The strain along [1-100] under uniaxial stress at which MoS2 (P6_3/mmc) reaches a target minimum direct gap

Using G0W0@PBE in VASP, we determine the strain along [1-100] under uniaxial stress at which MoS2 (P6_3/mmc) attains a minimum direct gap of 2.168 eV, to within 0.010 eV. Before these calculations, the crystal structures are relaxed with PBE+D3(BJ). We compute this quantity only at -2, -1, 0, +1 and +2 %.

The search begins at 0 %, which yields 2.220 eV. The value exceeds the target. Since one run does not reveal the direction, we calculate a second point at -2 % and obtain 2.322 eV. A straight line through the last two runs reaches the target at about +1.0 %. The nearest available setting, +1 %, gives 2.172 eV. This run satisfies the tolerance and completes the search.

We summarize all of these runs below, in the order in which they were made.

```json
[
  {"strain (%)": 0, "minimum direct gap (eV)": 2.220},
  {"strain (%)": -2, "minimum direct gap (eV)": 2.322},
  {"strain (%)": 1, "minimum direct gap (eV)": 2.172}
]
```